At which biaxial strain in the (001) plane does the volume per atom of Ti3MoSi3Ge (Pmm2) reach 14.9 Å³, within 0.1 Å³? Calculations with PBEsol in GPAW 26.7.0 answer this. Only the settings -2.4, -1.2, 0, +1.2 and +2.4 % are available for runs.

Run 1 at 0 %: 14.5 Å³.

The current value is too low. Since stretching a crystal usually gives it more volume, the next run uses +2.4 %, which gives 14.9 Å³. With this result inside the tolerance, the search for 14.9 Å³ is complete.